**Finding the thickness of a film with (001) faces that gives NaCl (rock salt) a chosen electron affinity**

This section asks what thickness of a film with (001) faces brings the electron affinity of NaCl (rock salt) to 1.472 eV. A tolerance of 0.006 eV applies, and the calculations use HSE06@PBE in GPAW 26.7.0. The geometries used here come from an earlier relaxation with PBEsol. The accessible settings are limited to 5.6, 8.4, 11.2 and 14 Å.

Starting at 8.4 Å, the calculation returns 1.377 eV. The target lies above this value. A second run at 5.6 Å is needed to see which way the value moves. It returns 1.468 eV. This result is within the tolerance. No further run is needed.